Tuning the transverse strain of Si3Ge (R3m) through the strain along [0001] under uniaxial stress

This part of the report searches for the strain along [0001] under uniaxial stress that gives Si3Ge (R3m) a transverse strain of −0.366 %, within 0.040 %, based on calculations with PBEsol in VASP. Only the settings -2.4, -1.2, +1.2 and +2.4 % were available for the runs.

Starting at +1.2 %, the calculation returns −0.203 %.

It is known that a crystal that is stretched in one direction usually shrinks across it. As the current value was too high, this pointed towards +2.4 %, and that run returned −0.392 %. This meets the target of −0.366 % within the tolerance, which brought the search to an end.